### Searching among crystals of three elements for a crystal with a chosen maximum zone-centre phonon frequency without LO shift

Target for this search: a maximum zone-centre phonon frequency without LO shift of 226.29 cm⁻¹, within 20.00 cm⁻¹, among 15 crystals of three elements. Candidates are calculated in turn with PBE in CP2K.

Each candidate's mean nearest-neighbour distance, taken from earlier calculations, appears in the following table.

| candidate | structure | mean nearest-neighbour distance (Å) |
|---|---|---|
| Al3SbAs2 | I-4m2 | 2.536 |
| TiRe2Mo | Heusler | 2.706 |
| SnPb2Se3 | P-3m1 | 3.080 |
| BaCaO2 | P4/mmm | 2.658 |
| Zr2Pb3O7 | I4/mmm | 2.216 |
| WMoN2 | P6_3/mmc | 2.178 |
| BaAg2Se2 | I4/mmm | 2.942 |
| Sc2AlN3 | I4/mmm | 2.101 |
| Ti2CoCu | Pm | 2.560 |
| LiSbS2 | P-3m1 | 2.755 |
| ZrMoN2 | P-6m2 | 2.213 |
| RhIrO4 | Cmmm | 1.965 |
| Tl3BrCl2 | P-6m2 | 3.295 |
| Lu2Zr2O7 | Fd-3m | 2.135 |
| TiNbO4 | Cmmm | 2.005 |

Guiding the choice is a rule from earlier results for crystals of three elements: as mean nearest-neighbour distance rises, maximum zone-centre phonon frequency without LO shift mostly falls.

Starting with SnPb2Se3, the calculation gives 148.58 cm⁻¹.

Too low. Next is BaAg2Se2, whose mean nearest-neighbour distance of 2.942 Å is smaller, with a result of 152.34 cm⁻¹.

Since the result is too low, LiSbS2 is chosen next for its smaller mean nearest-neighbour distance of 2.755 Å, and it gives 318.10 cm⁻¹.

With three runs completed, the search comes to an end without finding the wanted crystal. Both the results and the rule behind the search point to a mean nearest-neighbour distance between 2.755 Å and 2.942 Å. Among the candidates not yet computed, none has a value in that interval. The best result remains BaAg2Se2's, with 152.34 cm⁻¹.